This section searches for the share of Cd replaced by Ba that brings the lattice parameter a of CdF2 (fluorite) to 5.4017 Å, within 0.0400 Å. All runs use PET-OMAD-S in UPET. Our runs are limited to the settings 0, 25, 75 and 100 %.

We start at 25 % and obtain 5.5843 Å.

Because the result is too high and one run gives no direction, we add a run at 100 %, which yields 6.1571 Å.

A linear estimate from the last two points puts the target at about 1 %. The closest setting available is 0 %, and it yields 5.3903 Å.

The search stops here, with three runs in total, because this value matches 5.4017 Å closely enough.